Which of these 14 crystals that contain germanium comes to a minimum direct gap of 1.56 eV within 0.20 eV? Candidates are taken one at a time, with RPBE calculations in VASP. Before these calculations, all structures were relaxed with PBE.

For guidance, the known mean atomic mass of each candidate:

| candidate | mean atomic mass (u) |
|---|---|
| Si3GeO8 (C2) | 23.7 |
| Li2Be2GeS (P4mm) | 22.8 |
| Zn4SiGeO8 (I-4) | 35.0 |
| Si2Ge3Sn (Imm2) | 65.5 |
| Cd4SiGeSn2O12 (R-3) | 49.0 |
| Cd4SiGeO8 (I-4) | 48.5 |
| SiGe (P3m1) | 50.4 |
| Si2GeN4 (P2_1/m) | 26.4 |
| SiGe (zinc blende) | 50.4 |
| SiGeO4 (Cmmm) | 27.5 |
| SiGeO4 (P2_1) | 27.5 |
| GeSnC2 (P3m1) | 53.8 |
| HfGeO4 (P-4m2) | 52.5 |
| GeSn2Te3 (P-3m1) | 115.5 |

As a guide: in earlier results for crystals that contain germanium, a higher mean atomic mass usually came with a smaller minimum direct gap.

The first candidate is Si3GeO8, and its minimum direct gap comes out as 4.63 eV. As the result is above the target, the next candidate should have a higher mean atomic mass. Si2Ge3Sn, at 65.5 u, comes out at 0.35 eV. On a straight line through the last two results, the target would lie at a mean atomic mass of roughly 53.7 u. Among the remaining candidates GeSnC2 comes closest, with 53.8 u. It gives 1.33 eV. That is too low, so a crystal with a lower mean atomic mass is next: SiGe (P3m1), whose mean atomic mass is 50.4 u. It gives 0.63 eV. Against expectation, SiGe (P3m1) lands further from the target. Mean atomic mass is evidently not the only factor, and the search continues. As the result is below the target, the next candidate should have a lower mean atomic mass. Zn4SiGeO8, at 35.0 u, comes out at 2.46 eV. By a linear estimate the target sits at a mean atomic mass of about 42.6 u, so the next candidate is Cd4SiGeO8, with 48.5 u, the nearest of those left. Result: 1.53 eV. This crystal is the one sought, and the search ends.